**Finding the biaxial strain in the (100) plane that gives TiCoMo (Ima2) the mean nearest-neighbour distance we want**

Our task is to find the biaxial strain in the (100) plane at which TiCoMo (Ima2) has a mean nearest-neighbour distance of 2.4822 Å, within 0.0007 Å. We shall do this by running r2SCAN+rVV10 calculations in the unnamed code. Only the following settings are available for the runs: -1.2, 0, +1.2 and +2.4 %.

A first run at +1.2 % returns 2.4839 Å. At the moment the value is too high. It helps to recall that stretching a crystal usually moves its atoms apart. Following this, we choose 0 %, and the result is 2.4802 Å. Between the neighbouring settings 0 % and +1.2 %, the result passes the target of 2.4822 Å, yet neither lands within the tolerance. The search therefore ends without a match. The nearest result is 2.4839 Å, for +1.2 %, and interpolating in a straight line puts the target at about +0.6 %.